**Screening crystals that contain zinc for a given band gap**

Which of these 15 crystals that contain zinc comes to a band gap of 6.98 eV, within 0.20 eV? Each is calculated in turn with PBE0@PBE using GPAW 26.7.0. The structures used here had first been relaxed with PBE. Each candidate's mean atomic mass is already available, as listed here.

```
candidate           mean atomic mass (u)
ZnF2 (Pbcn)                        34.46
ZnSnO3 (Ibam)                      46.42
MgZnAl4O8 (F-43m)                  23.26
ZnSe (zinc blende)                 72.18
Zn5CdSe6 (P3m1)                    76.09
Zn2SeS (R3m)                       60.45
ZnO (P4_2/mnm)                     40.69
MgZnO2 (P4/mmm)                    30.42
BaZn3Pb2O6 (C2)                    70.32
La2ZnP2Te (P-6m2)                  88.79
CaZnPt3O8 (R3m)                    62.98
ZnBeTeSe (P3m1)                    70.24
ZnCdO2 (Pmn2_1)                    52.45
MgZnHgTe3 (P3m1)                  112.18
ZnS (P6_3mc)                       48.72
```

For crystals that contain zinc, previous calculations show a trend: as the mean atomic mass rises, the band gap mostly falls. A higher mean atomic mass therefore suggests a smaller band gap.

The calculation for ZnO, the first candidate, gives 3.23 eV.

The result is below the target. We turn to MgZnAl4O8, whose mean atomic mass is lower at 23.26 u, and obtain 6.89 eV.

This crystal is therefore the one sought, and the search ends after two runs.